This search concerned the share of B replaced by Al needed for BN (zinc blende) to reach a density of 3.27 g/cm³, within 0.01 g/cm³. The density was calculated with PBE, using Quantum ESPRESSO. Runs were possible at 0, 25, 50, 75 and 100 % and at no intermediate or further settings.

A first run was made at 25 % and gave 3.39 g/cm³. Too high a value had been obtained, and with only one run the direction was unclear. At 0 %, the second run gave 3.47 g/cm³. The change had been in the wrong direction, so 50 %, on the opposite side, was tried next and gave 3.34 g/cm³. Drawing a straight line through the last two results placed the target near 77 %. The closest setting available was 75 %, and it gave 3.27 g/cm³. This was within the tolerance, and the search ended there.